The task is to pick out, among 13 crystals that contain nitrogen, one with a Young's modulus of 439.6 GPa, within 9.0 GPa. Each candidate is calculated in turn with PBE in the unnamed code.

Earlier calculations already provide the formation energy of each candidate, listed in the table below.

| candidate | formation energy (eV/atom) |
|---|---|
| SiGe5N8 (I-4) | -0.106 |
| Ga6P5N (P31m) | -0.363 |
| ScInN2 (P4/nmm) | -0.748 |
| Al2B2AsPN2 (P3m1) | -0.633 |
| Zr4C3N (Pm-3m) | -1.168 |
| Nb3Cr2N5 (C2/m) | -0.741 |
| ZrMoN2 (R-3m) | -0.908 |
| ZrTaN2 (P-3m1) | -1.099 |
| ZrGeN2 (R-3m) | -0.525 |
| Si3Ge2SnN8 (Pm) | -0.388 |
| YSc2N3 (C2/m) | -1.782 |
| Hf3Ge3N8 (R-3m) | -0.602 |
| Zn4SiGe3N8 (P1) | -0.233 |

Earlier results for crystals that contain nitrogen offer a useful guide: among them, a higher formation energy mostly goes with a lower Young's modulus. That pattern shapes the choice of which candidate to try.

The search starts with Nb3Cr2N5, which gives 327.4 GPa. Being too low, the result points towards a lower formation energy, so ZrTaN2 is tried next. Its formation energy is -1.099 eV/atom, and it yields 438.6 GPa. ZrTaN2 meets the target with 438.6 GPa, after two runs.